The density of YRh3C (Pm-3m) as a function of strain along [111] under uniaxial stress

The aim is to find the strain along [111] under uniaxial stress at which the density of YRh3C (Pm-3m) reaches 9.603 g/cm³, within 0.008 g/cm³. This is determined by a series of PBEsol calculations in VASP 6.6.1. Within this study, a crystal can be evaluated at -1.5, 0, +1.5 and +3 % only.

The first run, at 0 %, gives 9.715 g/cm³. The result up to this point is too high. Given that stretching a crystal usually lowers its density, the setting +1.5 % is examined next. It gives 9.662 g/cm³. According to a linear estimate based on the last two runs, the target should be met at about +3.2 %. At +3 %, the nearest setting that can be used, the result is 9.606 g/cm³. This agrees with the target of 9.603 g/cm³ within the tolerance, and the search ends after three runs.